This search concerns ReMoTe2S2 (Imm2) and its density. The target is 7.56 g/cm³, with a tolerance of 0.01 g/cm³. The setting to vary is the biaxial strain in the (001) plane, and the runs use r2SCAN in VASP 6.6.1. We can run calculations at the following settings only: -1.6, -0.8, 0, +0.8 and +1.6 %.

A first calculation at 0 % yields 7.50 g/cm³. The current value is too low. From physics, stretching a crystal usually lowers its density. The search therefore moves to −0.8 %. This run gives 7.56 g/cm³. The result lies within the tolerance. The search took two runs in total.